**Which of the crystals of three elements has the wanted band gap**

Among 13 crystals of three elements, one with a band gap of 1.808 eV is wanted. Results within 0.200 eV count as a match. The band gap comes from PBE0 calculations in VASP, done for one candidate after another. The structures used here come from an earlier relaxation with rev-vdW-DF2. The mean atomic mass does not need to be calculated. The table lists it for every candidate.

```
candidate,mean atomic mass (u)
Al3B5N8 (Pmm2),15.44
Ge2Bi2Te5 (R3m),133.47
Ge2SeS (Amm2),64.07
Sc4CdTe7 (P-3m1),98.79
CdSn3O4 (C2/m),66.57
GeSn3S4 (Cm),69.62
AlBN2 (P-6m2),16.45
Al2PBr (P-6m2),41.21
Sn2OF2 (C2/m),58.28
WMoS4 (P-6m2),68.01
MgSnO2 (P4/nmm),43.75
Pt3Se5S (P3m1),112.46
Ge2Sb2Te5 (P-3m1),114.09
```

Among crystals of three elements, a higher mean atomic mass mostly goes with a smaller band gap. This is known from earlier results. It helps us choose the next candidate.

1. The search begins with Pt3Se5S. Its band gap is 0.000 eV.
2. The last result is below the target. So I looked for a lower mean atomic mass. GeSn3S4 has a mean atomic mass of 69.62 u and gives 1.458 eV.
3. A linear estimate from the last two results gives a mean atomic mass of about 59.34 u. The closest remaining candidate is Sn2OF2, at 58.28 u. Its result is 3.965 eV.
4. A straight line through the last two results puts the target at a mean atomic mass of about 68.04 u. Of the remaining candidates, WMoS4 comes nearest, with 68.01 u. It gives 2.195 eV.

After four runs, no matching crystal was found. The search rule and the earlier results set the expected mean atomic mass between 68.01 u and 69.62 u. However, no untried candidate has a mean atomic mass in this interval. The nearest result belongs to GeSn3S4, with a value of 1.458 eV.